Which of 16 crystals that contain calcium has a maximum zone-centre phonon frequency without LO shift of 524.24 cm⁻¹, within 30.00 cm⁻¹? To find out, we calculate the maximum zone-centre phonon frequency without LO shift with PET-MAD-S 1.6 in UPET, one candidate at a time. From previous calculations, the candidates have these values of mean nearest-neighbour distance:

| candidate | mean nearest-neighbour distance (Å) |
|---|---|
| BaCaCl2F2 (R-3m) | 2.7363 |
| CaZn2Cd3S6 (P3m1) | 2.4527 |
| CaMg2CdS4 (Cm) | 2.4923 |
| CaW6O18 (P6/mmm) | 1.9250 |
| SrCa3Zn2As4 (Amm2) | 2.5524 |
| Na2CaZnF6 (P4/mmm) | 2.1789 |
| BaCaGa2Bi2 (P2/m) | 2.8706 |
| CaBe2N2 (P-3m1) | 1.8698 |
| CaWSe4 (I4_1/a) | 2.4484 |
| Ca3Hf3Pb2C2 (P-4m2) | 2.5122 |
| Ca2Sn3Pb3 (P-4m2) | 3.4027 |
| Ca2PbF6 (P-3m1) | 2.3659 |
| BaCaCd2Si2 (Pmm2) | 2.8556 |
| CaGeN2 (R-3m) | 1.8848 |
| CaAl4PbS8 (P422) | 2.3749 |
| Ca2NF (P-3m1) | 2.4385 |

The choice is guided by a pattern seen earlier in crystals that contain calcium. Those whose mean nearest-neighbour distance is larger mostly have a lower maximum zone-centre phonon frequency without LO shift.

The search begins with CaBe2N2, giving 847.68 cm⁻¹.

The value lies above the target. A crystal with a larger mean nearest-neighbour distance should help, so CaAl4PbS8 (2.3749 Å) is next, giving 523.68 cm⁻¹.

That settles it: this crystal is the one we were after.